The question is which of 12 films with (10-10) faces has a band gap of 2.681 eV, to within 0.100 eV. The band gap is calculated for one candidate at a time with SIESTA 5.4.2 at the WC level.

The table below lists the mean nearest-neighbour distance of each candidate, taken from calculations carried out previously.

| candidate | crystal structure | film | mean nearest-neighbour distance (Å) |
|---|---|---|---|
| Ag5Au(10-10) | – | 7 Å, Au at the surface | 2.8451 |
| NiTe(10-10) | NiAs type | 3.4 Å | 2.5980 |
| HgS(10-10) | wurtzite | 14.4 Å | 2.5149 |
| MnBi(10-10) | NiAs type | 11.2 Å | 2.8001 |
| Na2LiF3(10-10) | P-3m1 | 5.5 Å | 2.0353 |
| Zn3CdO4(10-10) | – | 11 Å, Cd at the surface | 1.9837 |
| MgZn3O4(10-10) | – | 11 Å, Mg at the surface | 1.9425 |
| Cd3TeSe2(10-10) | – | 11 Å, Te at the surface | 2.6536 |
| ZnS(10-10) | wurtzite | 6.6 Å | 2.2702 |
| ZnO(10-10) | – | 11 Å, Zn at the surface | 1.9322 |
| CuAuSn2(10-10) | P-3m1 | 7.3 Å | 2.6491 |
| AlAg5(10-10) | – | 7 Å, Al at the surface | 2.7402 |

Earlier results for films with (10-10) faces show that those with a larger mean nearest-neighbour distance mostly have a smaller band gap, and this guides the choice of candidate.

1. The first candidate is Cd3TeSe2(10-10), whose band gap comes out at 0.798 eV.
2. To raise the result, a candidate with a smaller mean nearest-neighbour distance is needed, and ZnS(10-10) (2.2702 Å) is calculated next, giving 2.635 eV.

As the value lies within the tolerance of the target, this crystal is the one sought, found after two runs.